# Finding the share of Ge replaced by Si at which MnPdGe (P-62m) reaches a target formation energy

We sought the share of Ge replaced by Si at which the formation energy of MnPdGe (P-62m) reaches −0.2432 eV/atom, within 0.0080 eV/atom, using LDA calculations in GPAW 26.7.0. Only the settings 0, 33.3, 66.7 and 100 % are accessible in the present set of runs.

At 100 %, the initial calculation yields −0.3454 eV/atom. 66.7 % was tried next, because the first run, made at the end of the range of settings, gave a value that was too low and left candidates on one side only. It gave −0.2972 eV/atom. A straight line through the last two runs reaches the target at about 29 %. The nearest available setting, 33.3 %, gives −0.2473 eV/atom. This lies within the tolerance, and the search for −0.2432 eV/atom ended after three runs.